# Search over biaxial strain in the (001) plane for a chosen strain normal to the plane of LaGdCuO4 (I4mm)

The question is which biaxial strain in the (001) plane brings the strain normal to the plane of LaGdCuO4 (I4mm) to -0.8 %, within 0.1 %. Each run uses PBE in VASP 6.6.1. Runs can be made at -1.5, -0.75, +0.75 and +1.5 % and at no other settings.

Run one: -1.5 %, with 0.9 %. Because a crystal that is stretched in a plane usually gets thinner across it, a value that is too high points to -0.75 %. That setting gives 0.4 %. A linear estimate from the last two runs puts the target near +1.05 %. The closest setting, +0.75 %, yields -0.4 %. The last two runs, joined by a straight line, point to about +1.50 %. +1.5 % is the closest available and gives -0.8 %. This is within tolerance of the target, -0.8 %, and the search ends after four runs.